For HfTi2VO8 (C222), we search for the biaxial strain in the (100) plane that gives a density of 5.124 g/cm³, within 0.007 g/cm³. Each run uses PET-OMat-S in UPET. The workflow accepts only -0.8, 0, +0.8 and +1.6 % as settings, so the answer has to come from this list.

The first run, at 0 %, gives 5.102 g/cm³. The current value is too low. Physics tells us that stretching a crystal usually lowers its density. On that basis we pick -0.8 % next and get 5.138 g/cm³. Our runs at -0.8 % and 0 % enclose 5.124 g/cm³, but both miss it by more than the tolerance, and no setting lies between them. We therefore report -0.8 % as the closest, with 5.138 g/cm³. A linear estimate places 5.124 g/cm³ at about -0.49 %.